Calculations with PBEsol+D3(BJ), performed in SIESTA, were used to establish at which strain along [001] under uniaxial stress the band gap of SiGeO4 (Cmmm) came to 2.78 eV within a tolerance of 0.02 eV. These calculations were performed on structures relaxed in advance with PBEsol. The calculations were restricted to -1.2, 0, +1.2 and +2.4 %, and no other settings were available.

The initial setting was 0 %, for which 2.90 eV was obtained. The value was above the target. To establish the direction of change, a second run was made at -1.2 %, and it gave 3.03 eV. A straight line through the last two results reached the target at about +1.1 %. The nearest available setting was +1.2 %, which gave 2.78 eV. As this was within the tolerance, the search stopped at that point.